Exercise: at which biaxial strain in the (001) plane does the strain normal to the plane of Ba2SrHfTi2O9 (Cmmm) reach 0.586 %, within 0.100 %? We answer this with calculations using PBE in VASP. A calculation is possible at -2, -1, +1 and +2 %, but at no other setting.

Start with −2 %. The calculation returns 1.310 %.
The value so far is too high. We know that a crystal that is stretched in a plane usually gets thinner across it. So the next setting is −1 %, on the side this points to. It gives 0.636 %.
That is within the tolerance, and no further run is needed.